Which of 12 crystals of space group P3m1 has a bulk modulus of 38.83 GPa, to within 5.00 GPa? I answer it with MACE-MPA-0 in MACE 0.3.16, one candidate after another. The table below lists the mean nearest-neighbour distance of each candidate from earlier calculations.

```json
[
  {"candidate": "Zn4TeSe2S", "mean nearest-neighbour distance (Å)": 2.467},
  {"candidate": "Zn3CuO4", "mean nearest-neighbour distance (Å)": 1.988},
  {"candidate": "Hf2Ge3SnO9", "mean nearest-neighbour distance (Å)": 2.021},
  {"candidate": "CdHgTeSe", "mean nearest-neighbour distance (Å)": 2.764},
  {"candidate": "AlCuIr", "mean nearest-neighbour distance (Å)": 2.532},
  {"candidate": "CaTiSeO2", "mean nearest-neighbour distance (Å)": 2.173},
  {"candidate": "Cd5HgTe6", "mean nearest-neighbour distance (Å)": 2.879},
  {"candidate": "NiCuSn2", "mean nearest-neighbour distance (Å)": 2.592},
  {"candidate": "In4SbAsN2", "mean nearest-neighbour distance (Å)": 2.372},
  {"candidate": "Si12Sn3C", "mean nearest-neighbour distance (Å)": 2.275},
  {"candidate": "Sc2AlGaN4", "mean nearest-neighbour distance (Å)": 1.986},
  {"candidate": "CoNiIrSi6", "mean nearest-neighbour distance (Å)": 2.337}
]
```

Among crystals of space group P3m1, a larger mean nearest-neighbour distance mostly goes with a lower bulk modulus, according to earlier results. That guides which candidate I try.

First comes CoNiIrSi6. Its bulk modulus is 174.70 GPa.

Too high, so I move to a larger mean nearest-neighbour distance. Cd5HgTe6 has 2.879 Å and comes out at 33.18 GPa.

The linear estimate from the last two results points to a mean nearest-neighbour distance of about 2.857 Å. CdHgTeSe is nearest among those left, with 2.764 Å, and comes out at 36.61 GPa.

That is within the tolerance, so this is the crystal the search was for.